Solution: choosing the biaxial strain in the (001) plane that gives GeO2 (rutile) its wanted volume per atom

Question: which biaxial strain in the (001) plane gives GeO2 (rutile) a volume per atom of 9.77 Å³, within 0.02 Å³? It is answered by runs with PET-OMat-S+D3(BJ) in UPET. Runs can be done only at -0.8, 0, +0.8 and +1.6 %.

Run one is made at 0 % and gives 9.59 Å³. Known from physics: stretching a crystal usually gives it more volume. With the current value too low, the search moves to +0.8 % and obtains 9.70 Å³. From the last two runs, a linear estimate gives about +1.31 %. Of the settings available, +1.6 % is nearest: 9.81 Å³. Neither +0.8 % nor +1.6 % gives a result within the tolerance, although the target of 9.77 Å³ lies between them and no setting exists in between. The nearer one is +1.6 %, which gives 9.81 Å³. Interpolating linearly, the target would be reached at about +1.31 %.